### Which of the crystals of space group R3m that contain nitrogen has the wanted effective hole mass

Here we search 12 crystals of space group R3m that contain nitrogen for an effective hole mass of 0.94 mₑ, allowing 0.02 mₑ. The calculations use PBEsol in VASP 6.6.1 and treat one candidate at a time. Before starting, it helps to recall the band gap of the candidates, known from earlier calculations:

| candidate | band gap (eV) |
|---|---|
| YSc2InN4 | 0.68 |
| NaAsBrN | 1.06 |
| Al4GaN5 | 2.82 |
| Sc2AlGaN4 | 0.63 |
| ScAl2InN4 | 1.50 |
| YGaN2 | 1.08 |
| ScInN2 | 1.26 |
| NaAsNCl | 1.14 |
| YScIn2N4 | 1.04 |
| Al3B4N7 | 2.88 |
| Li2Mg2PN | 0.62 |
| GaBN2 | 2.76 |

Earlier results for crystals of space group R3m that contain nitrogen show that those with a larger band gap mostly have a larger effective hole mass. We use this to guide the choice of candidates. The first candidate is GaBN2, and its effective hole mass comes out as 0.58 mₑ. That lies below the target, so we look for a larger band gap. The choice is Al3B4N7, whose band gap is 2.88 eV, and the result is 0.95 mₑ. This crystal is the one we were looking for, so the search ends here.